# Finding a crystal with the wanted change in volume per atom among magnesium-doped crystals that contain oxygen

The aim is to find, among 12 magnesium-doped crystals that contain oxygen, one whose change in volume per atom is −3.678 % to within 0.100 %. Each candidate is calculated in turn with PET-OMat-S+D3(BJ), using UPET 0.3.1. The table below lists the distance to the site's neighbours for each candidate, taken from earlier calculations.

```
candidate  crystal structure                      defect  mean distance to neighbours (Å)
Al4GeO8                 C2/m  Mg-doped, cell of 26 atoms                           2.0484
ZnCoO3                   R-3  Mg-doped, cell of 40 atoms                           2.0130
YAl2BiO6                 R32  Mg-doped, cell of 40 atoms                           2.1153
ScIn3O6                   R3  Mg-doped, cell of 40 atoms                           2.1448
LiAlO2              P4_12_12  Mg-doped, cell of 32 atoms                           1.9878
LiVPO5                  Pnma  Mg-doped, cell of 32 atoms                           2.0855
AlGaO3                   R3c  Mg-doped, cell of 40 atoms                           2.0795
LaAuO2              P6_3/mmc  Mg-doped, cell of 32 atoms                           2.2422
LiTaO3                   R3c  Mg-doped, cell of 40 atoms                           2.0932
La2AlFeO6                R-3  Mg-doped, cell of 40 atoms                           2.0290
Al2GaInO6                 R3  Mg-doped, cell of 40 atoms                           2.1269
ZnGeO3                   R-3  Mg-doped, cell of 40 atoms                           2.0357
```

Past results for magnesium-doped crystals that contain oxygen point the way: a larger distance to the site's neighbours has mostly come with a smaller change in volume per atom, and the choice follows from that.

1. We start with Mg-doped Al2GaInO6, which gives a change in volume per atom of −0.954 %.
2. The result is too high, so the next distance to the site's neighbours should be larger. Mg-doped LaAuO2 has 2.2422 Å. It gives −3.612 %.

That fits the target of −3.678 %, so this crystal is the answer.